Which of 12 crystals that contain gallium has an effective electron mass of 0.28 mₑ, to within 0.01 mₑ? To answer this, candidates are calculated one after another with PBE in Quantum ESPRESSO. Earlier calculations provide the band gap for every candidate, as given in the following table.

\begin{tabular}{lrr}
\hline
candidate & structure & band gap (eV) \\
\hline
YAlGa4N6 & P3m1 & 1.78 \\
ScAlGa2O6 & P-6m2 & 2.43 \\
ScGa3O6 & R3 & 3.11 \\
GaInB2N4 & Pm & 1.85 \\
Zn3AlGa2Tl3O12 & Cm & 0.53 \\
Y2GaH9 & P-3m1 & 2.09 \\
AlGa2InS6 & R3 & 0.79 \\
YSc2Ga2InN6 & C2 & 1.71 \\
GaN & wurtzite & 1.74 \\
Al2GaInP4 & P-42m & 1.44 \\
Y3Sc2GaN6 & P3m1 & 0.38 \\
YAl2GaO6 & R3 & 4.15 \\
\hline
\end{tabular}

In earlier results for crystals that contain gallium, the crystals with a larger band gap mostly also have a larger effective electron mass. The search makes use of this. For YAl2GaO6, the first candidate, the effective electron mass comes out as 0.39 mₑ. As the result exceeds the target, the next candidate should have a smaller band gap. ScGa3O6, at 3.11 eV, is chosen and yields 0.31 mₑ. The last two results, joined by a straight line, point to a band gap of about 2.72 eV. Calculation for the nearest remaining candidate, ScAlGa2O6 with 2.43 eV, returns 0.28 mₑ. The search among the crystals is therefore complete, with this crystal meeting the target of 0.28 mₑ.